### Determination of the biaxial strain in the (0001) plane yielding a specified band gap for CdH2O2 (P-3m1)

A band gap of 2.268 eV, within 0.005 eV, was sought for CdH2O2 (P-3m1) by varying the biaxial strain in the (0001) plane. All runs were performed with r2SCAN+D3(BJ) in GPAW. Calculations can be performed only at the following settings: -1, -0.5, 0, +0.5 and +1 %.

The calculation at 0 %, the first of the series, gave 2.284 eV. The result exceeds the target. Since one run cannot indicate the direction, a further run was made at -1 %, which yielded 2.332 eV. According to a straight line through the two latest results, the target lies at about +0.33 %. At +0.5 %, the nearest possible setting, 2.258 eV was obtained. The search was concluded without success. Neighbouring settings 0 % and +0.5 % give results on either side of 2.268 eV, but outside the tolerance. A linear estimate puts the target at roughly +0.31 %, while the best available result is 2.258 eV, for +0.5 %.

The table below gives every run in the sequence in which it was carried out.

| strain (%) | band gap (eV) |
|---|---|
| 0 | 2.284 |
| -1 | 2.332 |
| 0.5 | 2.258 |